**Screening of sheets that contain chlorine by electron affinity**

Target for this search: an electron affinity of 5.01 eV, within 0.10 eV, among 12 sheets that contain chlorine. The candidates are calculated one by one with rev-vdW-DF2 in VASP. The table below lists the band gap of the candidates, taken from previous calculations.

```json
[
  {"candidate": "MnCdCl4", "form": "2 layers", "band gap (eV)": 1.843},
  {"candidate": "AgBiCl2O", "form": "single layer", "band gap (eV)": 0.919},
  {"candidate": "CdCl2", "form": "2 layers", "band gap (eV)": 3.613},
  {"candidate": "ScFeCl6", "form": "2 layers", "band gap (eV)": 0.610},
  {"candidate": "AlCl3", "form": "single layer", "band gap (eV)": 5.527},
  {"candidate": "ScAlCl6", "form": "2 layers", "band gap (eV)": 3.753},
  {"candidate": "PbCl2", "form": "parallel, Cl over Pb", "band gap (eV)": 2.986},
  {"candidate": "CdSnCl4", "form": "single layer", "band gap (eV)": 2.986},
  {"candidate": "MnNi2Cl6", "form": "single layer", "band gap (eV)": 0.514},
  {"candidate": "PbHClO", "form": "2 layers", "band gap (eV)": 2.915},
  {"candidate": "MnSnCl6", "form": "single layer", "band gap (eV)": 1.164},
  {"candidate": "CrClO", "form": "2 layers", "band gap (eV)": 0.628}
]
```

The choice is guided by a trend seen in earlier results for sheets that contain chlorine: where the band gap is larger, the electron affinity is mostly smaller.

1. For PbHClO, the first candidate, the calculation gave 3.18 eV.
2. The value lies below the target. The next calculation was for MnNi2Cl6, which has a smaller band gap (0.514 eV), and the result was 5.77 eV.
3. A linear estimate from the last two results placed the target at a band gap of about 1.219 eV. The nearest candidate left was MnSnCl6 (1.164 eV), which gave 5.40 eV.
4. Drawing a straight line through the previous two results pointed to a band gap of about 1.849 eV. Among those left, MnCdCl4 (1.843 eV) was closest. Its result was 4.70 eV.

After four runs, no crystal meeting the condition has been found. The results and the search rule together place the band gap of the wanted crystal between 1.164 eV and 1.843 eV, a range that no remaining candidate occupies. Nearest to the target of 5.01 eV was MnCdCl4, with 4.70 eV.